## A crystal with a target minimum direct gap among crystals of space group C2/m

Here the goal is a minimum direct gap of 1.972 eV, to within 0.200 eV, among 11 crystals of space group C2/m. I did the calculations one by one with HSE06@PBE in GPAW 26.7.0. For the structures I used PBE relaxations done in advance, with a different method from the one used here.

Here are the candidates with their known mean atomic mass:

```
candidate   mean atomic mass (u)
Rb2LaLuS4                  76.63
Hf3SnO8                    65.18
Zn2P2O7                    27.70
Ga4GeO8                    36.89
CsRbLi4Cl6                 38.24
LiPSe2                     48.96
SnPbTeS                   121.39
MgSnC2N4                   27.88
Al2Ga2SiO8                 26.88
Sb2Te2S                   106.16
TaNbO5                     50.55
```

I chose the next candidate using a trend from earlier results: for crystals of space group C2/m, a higher mean atomic mass mostly means a smaller minimum direct gap.

1. The first candidate is Al2Ga2SiO8, and its minimum direct gap comes out as 5.078 eV.
2. Since the value is too high, the next choice is Rb2LaLuS4, whose mean atomic mass is higher at 76.63 u. The result is 3.475 eV.
3. With the value too high, the next candidate is Sb2Te2S, with a higher mean atomic mass (106.16 u). It yields 0.412 eV.

Short answer: I didn't find one. Based on the results so far and the rule behind the search, the crystal should have a mean atomic mass between 76.63 u and 106.16 u, and I have no untried candidate in that range. For reference, the closest was Rb2LaLuS4 with 3.475 eV.